Searching among crystals that contain yttrium for a target formation energy

The search covers 16 crystals that contain yttrium, looking for a formation energy of -0.5505 eV/atom within 0.1000 eV/atom. I calculated the formation energy for one candidate at a time, with r2SCAN in VASP.

Previous calculations provide the mean nearest-neighbour distance of all candidates, as follows:

<table>
<tr><th>candidate</th><th>structure</th><th>mean nearest-neighbour distance (Å)</th></tr>
<tr><td>LuY2ScO6</td><td>I-42m</td><td>2.1965</td></tr>
<tr><td>Y2CdSe4</td><td>spinel</td><td>2.7264</td></tr>
<tr><td>K2YAgBr6</td><td>Fm-3m</td><td>3.0073</td></tr>
<tr><td>YNbSiGeO8</td><td>I-4m2</td><td>1.7635</td></tr>
<tr><td>Y6ScGaN8</td><td>P2/m</td><td>2.3540</td></tr>
<tr><td>Y5Ga3</td><td>P6_3/mcm</td><td>3.0272</td></tr>
<tr><td>Ba4Y2ScGaSe10</td><td>Cm</td><td>2.7805</td></tr>
<tr><td>Y3Sc4N7</td><td>R3m</td><td>2.3281</td></tr>
<tr><td>Na2YSe2F</td><td>Cmmm</td><td>2.5702</td></tr>
<tr><td>Y2Te2S</td><td>P-6m2</td><td>2.9048</td></tr>
<tr><td>YNb2V4Sn6</td><td>C222</td><td>2.8412</td></tr>
<tr><td>YAl2N3</td><td>P2_1/m</td><td>2.0196</td></tr>
<tr><td>LaYAl2O6</td><td>Imm2</td><td>1.9829</td></tr>
<tr><td>YSc2TiO6</td><td>R32</td><td>2.0121</td></tr>
<tr><td>Y4As2O3</td><td>P-6m2</td><td>2.4476</td></tr>
<tr><td>YTaS4</td><td>C2/c</td><td>2.4314</td></tr>
</table>

The choice is guided by earlier results for crystals that contain yttrium: in those, a larger mean nearest-neighbour distance mostly came with a higher formation energy.

1. For the first run I took Y2Te2S, and the result is -1.7604 eV/atom.
2. The value is too low. Going to a larger mean nearest-neighbour distance leads to Y5Ga3 at 3.0272 Å, which gives -0.6047 eV/atom.

This crystal is the answer, since its result is within the tolerance of the target.